Here's a search through 8 crystals that contain nitrogen for a density of 7.63 g/cm³ (tolerance 0.10 g/cm³). Each density is a PET-OMAD-S calculation in UPET, done one candidate at a time. For each candidate, the mean atomic mass is already available:

```json
[
  {"candidate": "Zr2CN", "structure": "P-3m1", "mean atomic mass (u)": 52.1},
  {"candidate": "ZrTaN2", "structure": "P-6", "mean atomic mass (u)": 75.0},
  {"candidate": "ZnGeN2", "structure": "R-3m", "mean atomic mass (u)": 41.5},
  {"candidate": "TiNb4C2N3", "structure": "R-3m", "mean atomic mass (u)": 48.6},
  {"candidate": "Sc3In2N5", "structure": "Immm", "mean atomic mass (u)": 43.5},
  {"candidate": "Sc4Al2InN7", "structure": "Cm", "mean atomic mass (u)": 31.9},
  {"candidate": "ZrNbCN", "structure": "P3m1", "mean atomic mass (u)": 52.5},
  {"candidate": "MgAl4GeN6", "structure": "Cm", "mean atomic mass (u)": 24.1}
]
```

What helps here is that, in earlier results for crystals that contain nitrogen, a higher mean atomic mass has mostly come with a higher density. So the mean atomic mass can guide which one to check. First up: MgAl4GeN6, with a density of 3.67 g/cm³. Too low. Moving to a higher mean atomic mass, the next candidate is ZrNbCN (52.5 u), which gives 7.67 g/cm³. This one meets the target of 7.63 g/cm³, so the search ends here after two runs.